Target for Sn2AsI (R-3m): mean nearest-neighbour distance of 2.921 Å, tolerance 0.005 Å. The setting varied is pressure. Calculations use LDA in VASP 6.6.1. Only 0, 1.5, 3 and 6 GPa are open for calculation.

Starting at 0 GPa: 2.974 Å. As pressure usually brings the atoms closer together, a value that is too high calls for a step toward 3 GPa. That run gives 2.922 Å. This is within tolerance of the target, so the search ends.